# Among crystals that contain hafnium, a crystal with the wanted band gap

Among 9 crystals that contain hafnium, the aim is to find a crystal with a band gap of 2.961 eV, within 0.100 eV. The calculations use PBEsol in GPAW and treat one candidate at a time. Earlier calculations give the following mean nearest-neighbour distance for each of the candidates.

| candidate | structure | mean nearest-neighbour distance (Å) |
|---|---|---|
| HfZnCu2S4 | I-42m | 2.306 |
| ZrHfN2 | R-3m | 2.253 |
| HfWN | Cm | 2.111 |
| SrHfS3 | P3m1 | 2.618 |
| ZrHfCr2W2 | Imm2 | 2.708 |
| BaSrHfPbO6 | F-43m | 2.246 |
| ZrHfSn2O8 | P422 | 2.031 |
| Zr2HfSiO8 | I-42m | 1.888 |
| Hf2N2O | P-3m1 | 2.155 |

Since earlier results for crystals that contain hafnium show that those with a larger mean nearest-neighbour distance mostly have a smaller band gap, the mean nearest-neighbour distance of each candidate offered a guide to where its band gap would lie.

1. Starting with SrHfS3, the calculation gives 1.247 eV.
2. The result lies below the target. The next candidate therefore has a smaller mean nearest-neighbour distance: ZrHfN2, at 2.253 Å, which gives 0.000 eV.
3. Contrary to the rule of thumb, ZrHfN2 lies further from the target, which shows that the mean nearest-neighbour distance alone does not decide the result. The search goes on. With the value too low, a candidate with a smaller mean nearest-neighbour distance follows. Zr2HfSiO8, whose mean nearest-neighbour distance is 1.888 Å, gives 4.091 eV.
4. The last two results, joined by a straight line, point to a mean nearest-neighbour distance of about 1.989 Å. Running ZrHfSn2O8 (2.031 Å), the nearest remaining, gives 2.975 eV.

With this, the search has found the crystal it was looking for after four runs.